## Searching crystals that contain indium for a given effective hole mass

This search goes through 8 crystals that contain indium for an effective hole mass of 0.43 mₑ, within 0.06 mₑ. PBE calculations in CP2K 2026.2 treat one candidate at a time.

From earlier calculations, the band gap is known for every candidate:

| candidate | band gap (eV) |
|---|---|
| Al3Ga2InSb6 (C2) | 0.3 |
| Al3Ga2InP6 (P31m) | 1.5 |
| Al3In3Sb2As2P2 (Cm) | 0.3 |
| Y3Ga2InN6 (Cm) | 1.3 |
| YScAl8In2N12 (Cm) | 2.5 |
| AlGa2InSe6 (Cm) | 0.5 |
| AlIn2N3 (I-4m2) | 0.4 |
| Na2CrInO4 (C2/m) | 1.3 |

For crystals that contain indium, earlier results link a larger band gap to a larger effective hole mass in most cases, which helps pick the next candidate.

1. The search starts with Na2CrInO4, which gives 3.35 mₑ.
2. Too high. Next comes Al3Ga2InSb6, with a smaller band gap of 0.3 eV. Result: 0.06 mₑ.
3. Linear estimate: a band gap of about 0.4 eV. Nearest remaining candidate: AlIn2N3, at 0.4 eV. Result: 0.16 mₑ.
4. The last result is too low. A larger band gap points to AlGa2InSe6 (0.5 eV), which gives 0.80 mₑ.

The search for 0.43 mₑ ends without a match. Results so far and the search rule point to a band gap between 0.4 eV and 0.5 eV. None of the remaining candidates lies there. Of all four runs, the one for AlIn2N3 came closest, at 0.16 mₑ.